**Setting the minimum optical phonon frequency of CoSi (P2_13) by varying the biaxial strain in the (111) plane**

Our question concerns CoSi (P2_13): which biaxial strain in the (111) plane yields a minimum optical phonon frequency of 188.29 cm⁻¹ within 0.60 cm⁻¹? We proceed by running PBE calculations in VASP. Calculations are available only at 0, +0.5, +1 and +1.5 %, so the answer has to be one of these settings.

A first calculation at +1.5 % yields 174.98 cm⁻¹. Starting from the end of the range gave a value that was too low. That leaves settings on one side only. With +0.5 % the result is 183.81 cm⁻¹. Drawing a straight line through the last two results, we expect the target near -0.01 %. We therefore run at 0 %, the closest available setting, and obtain 187.95 cm⁻¹. That is close enough to 188.29 cm⁻¹, and the search stops after three runs.